**Search over share of Si replaced by C for a wanted mean nearest-neighbour distance of Si3Ge4Sn3 (R3m)**

For Si3Ge4Sn3 (R3m), the share of Si replaced by C was sought at which the mean nearest-neighbour distance equalled 2.18 Å to within 0.02 Å. The runs used PBEsol in GPAW 26.7.0. Only the settings 0, 16.7, 50, 83.3 and 100 % were available for the runs.

Starting at 16.7 %, the calculated value was 2.43 Å.

The value was above the target. Since one run gave no direction, a second run followed at 0 %, giving 2.50 Å.

From the last two runs, a linear estimate placed the target near 76 %. The nearest available setting, 83.3 %, gave 2.22 Å.

The last two runs, joined by a straight line, pointed to about 95 %. At 100 %, the closest available setting, the result was 2.18 Å.

The result lay close enough to the target of 2.18 Å, so the search stopped here.

All runs were recorded in the following table in the sequence in which they were made.

```
share replaced (%)	mean nearest-neighbour distance (Å)
16.7	2.43
0	2.50
83.3	2.22
100	2.18
```